### Searching over pressure for a target Fermi velocity in GaAuTe2 (R-3m)

Using PBE in VASP, I searched for the pressure that brings the Fermi velocity of GaAuTe2 (R-3m) to 8.689 ×10⁵ m/s, within 0.030 ×10⁵ m/s. Runs can be done at 0, 1, 2 and 4 GPa and at no other setting.

At 2 GPa, the first run gave 8.435 ×10⁵ m/s.

The result lies below the target, but one run says nothing about the direction, so I added a run at 1 GPa. That gave 8.285 ×10⁵ m/s.

The last two runs put the target at about 3.7 GPa on a straight line. At 4 GPa, the nearest available setting, I got 8.704 ×10⁵ m/s.

Since this lies within the tolerance, no further runs were needed. The search took three runs in total.